Among 10 crystals of four elements, one with a mean nearest-neighbour distance of 2.39 Å, within 0.03 Å, was sought. Candidates were calculated one after another with PBEsol, using GPAW 26.7.0.

The mean atomic mass was already known for each candidate and is listed below.

| candidate | mean atomic mass (u) |
|---|---|
| Cd2Hg2Te3Se (P3m1) | 136 |
| Ti2SnPb3O9 (Pm) | 65 |
| Al3GaIn4As8 (I-4m2) | 76 |
| KScSn2O6 (P4/mmm) | 42 |
| BaSr2Ti3O9 (P-3m1) | 40 |
| Cs2NaFeF6 (Fm-3m) | 46 |
| Zn7HgTe2S6 (P3m1) | 69 |
| CsRbPdBr6 (F-43m) | 89 |
| Be3HgSe2S2 (Pmm2) | 56 |
| ZrTa2NbN4 (P2/m) | 75 |

Earlier results for crystals of four elements showed that those with a higher mean atomic mass mostly had a larger mean nearest-neighbour distance, and this guided the choice of candidates.

BaSr2Ti3O9 was calculated first. Its mean nearest-neighbour distance was 2.12 Å. Too low. The search moved to a higher mean atomic mass and chose Zn7HgTe2S6, at 69 u, which gave 2.37 Å. As this crystal met the target of 2.39 Å, it was taken as the result of the search.